The task is to find, among 11 crystals that contain calcium, a crystal with an effective electron mass of 0.354 mₑ, give or take 0.020 mₑ. We compute the candidates one by one with r2SCAN in GPAW. Earlier calculations give the band gap of each candidate. They are listed below.

| candidate | structure | band gap (eV) |
|---|---|---|
| SrCaZr2O6 | I-42m | 4.346 |
| CaCd2P2 | P-3m1 | 1.315 |
| Sr2CaAsBr3 | P4/mmm | 1.821 |
| CaZrO3 | P4mm | 4.107 |
| CaTiSO2 | P4/mmm | 1.221 |
| SrCaSn2O6 | Fm-3m | 2.528 |
| Ca10ZnCdO12 | C2/m | 3.789 |
| CaZrHfPbO6 | F-43m | 3.605 |
| RbKCa2F6 | Fm-3m | 7.237 |
| Ca2AuN | Heusler | 0.474 |
| SrCaHf2O6 | Imm2 | 4.707 |

We use a trend from earlier results for crystals that contain calcium: where the band gap is larger, the effective electron mass is mostly larger.

We calculate CaCd2P2 first and get 0.141 mₑ. The value is below the target. We move to a larger band gap and try CaZrHfPbO6 (3.605 eV), which gives 0.389 mₑ. The value is above the target. We move to a smaller band gap and try SrCaSn2O6 (2.528 eV), which gives 0.241 mₑ. No crystal was found. The wanted band gap should fall between 2.528 eV and 3.605 eV, going by the results and the rule behind the search. None of the remaining candidates falls there. CaZrHfPbO6 came closest, with 0.389 mₑ. The target was 0.354 mₑ.